Which of 13 crystals that contain zirconium has a density of 5.213 g/cm³, within 0.200 g/cm³? We calculate the density one candidate at a time with PBE in Quantum ESPRESSO 7.5. For every candidate, the mean atomic mass is known beforehand and given below.

```
candidate	structure	mean atomic mass (u)
Na3ZrF8	Cmcm	26.0
ZrRuSi2	P4/mmm	62.1
ZrTiGe2O6	Fm-3m	38.0
ZrHfGe2	P4/mmm	103.7
MgZr2O5	Cmcm	35.8
ZrAl2PbO6	R32	44.8
ZrVMnOs	F-43m	96.8
SrZrHfPbO6	F-43m	66.1
Zr5TiN6	P-3m1	49.0
ZrHfTi2O8	C222	41.1
NaLaZr2O6	I-42m	44.0
Zr2Ag	I4/mmm	96.8
Sr2ZrRuO6	I4/m	46.4
```

Earlier results for crystals that contain zirconium show that those with a higher mean atomic mass mostly have a higher density. This guides the choice of candidates. We begin with ZrRuSi2, which gives 6.755 g/cm³. Too high. The next choice is NaLaZr2O6, whose mean atomic mass of 44.0 u is lower, and its result is 5.298 g/cm³. That meets the target of 5.213 g/cm³ within the tolerance. The search ends here, after two runs.